Finding a target elastic constant C12 among crystals that contain phosphorus

We search 13 crystals that contain phosphorus for an elastic constant C12 of 58.6 GPa, within 3.0 GPa. Each candidate is calculated in turn with AM05 in SIESTA 5.4.2.

The following table lists the volume per atom of the candidates. All values come from earlier calculations.

| candidate | structure | volume per atom (Å³) |
|---|---|---|
| Al4AsP3 | P-4m2 | 21.3 |
| Rb2Au6P2IBr | P3m1 | 30.4 |
| RbAu3PBr | P3m1 | 28.4 |
| RbMg4As2P | P4/mmm | 25.6 |
| InP | wurtzite | 25.9 |
| GaBP2 | P-4m2 | 15.7 |
| GaB3P4 | P-43m | 13.7 |
| CsMg4As2P | P4/mmm | 26.4 |
| CsK2P | Heusler | 33.6 |
| Al2SbP | P-4m2 | 24.9 |
| NbP | I4_1md | 15.5 |
| AlB3P4 | P-43m | 13.9 |
| In4Sb3P | P-43m | 32.9 |

In earlier results for crystals that contain phosphorus, the volume per atom and the elastic constant C12 mostly move in opposite directions. A larger volume per atom thus points to a lower elastic constant C12. This guides the choice.

RbMg4As2P is calculated first. It gives 13.2 GPa. This is too low. So a crystal with a smaller volume per atom is next: NbP, with a volume per atom of 15.5 Å³. It gives 168.8 GPa. A straight line through the last two results puts the target at a volume per atom of about 22.7 Å³. Of the crystals left, Al4AsP3 comes nearest, with 21.3 Å³. It gives 32.1 GPa. The value falls short of the target. A smaller volume per atom is called for. GaBP2 has 15.7 Å³ and gives 32.9 GPa. The target was 58.6 GPa. By the data and the search rule, the wanted volume per atom lies between 15.5 Å³ and 15.7 Å³. None of the remaining candidates lies in this range. The closest was GaBP2, at 32.9 GPa. So the search found no crystal.